The search looks for the biaxial strain in the (001) plane that brings the maximum atomic spin moment of Mn3Ni3Sn2 (Amm2) to 2.26 μB within 0.01 μB, using vdW-DF-C09 calculations in SIESTA 5.4.2. Geometries were relaxed with PBEsol in a preceding step. Runs are possible only at -2.4, -1.2, 0, +1.2 and +2.4 %.

The search starts at 0 % with a result of 2.19 μB. This is too low, and one run does not show which way to go, so a second run is made at +1.2 %. It gives 2.22 μB. Drawing a straight line through the last two runs puts the target at about +2.8 %. The run at +2.4 %, nearest to it, gives 2.26 μB. The tolerance is met, which completes the search after three runs.